Target: an electron affinity of 3.223 eV, within 0.050 eV. The candidates are 12 films with (010) faces. We run r2SCAN calculations in the unnamed code, one crystal after another. Before these calculations, all structures had been relaxed with PBE. The table below shows the band gap for each candidate. These values come from earlier calculations.

| candidate | crystal structure | film | band gap (eV) |
|---|---|---|---|
| Mg3Zn4Cd2O9(010) | – | 15 Å, Cd at the surface | 1.30 |
| TaAlN2O(010) | Cc | 12.2 Å | 1.77 |
| AlGaIn3As3N2(010) | Cm | 3.9 Å | 2.08 |
| K2Au2GeSe4(010) | Fddd | 7.0 Å | 2.15 |
| ZnCd3Se2S2(010) | Cm | 10.4 Å | 1.87 |
| Cd2HgTe2Se(010) | Imm2 | 4.6 Å | 1.79 |
| Ga2InAs3(010) | Imm2 | 6.2 Å | 0.45 |
| CuAsS(010) | Pnma | 5.7 Å | 1.11 |
| CdHg4TeSe4(010) | Imm2 | 9.0 Å | 0.79 |
| GaIn3N4(010) | Cm | 7.0 Å | 0.87 |
| Al3InSb2P2(010) | Cm | 4.2 Å | 2.00 |
| K6Au6Ge3Se8S4(010) | – | 10 Å, S at the surface | 1.83 |

In earlier results for films with (010) faces, candidates whose band gap is larger mostly have an electron affinity that is smaller. We rely on this when choosing. We start with CdHg4TeSe4(010). The result is 4.688 eV. Since the value is too high, we look for a larger band gap. K2Au2GeSe4(010) has 2.15 eV. It gives 3.196 eV. This crystal meets the target of 3.223 eV within the tolerance. We stop here, after two runs.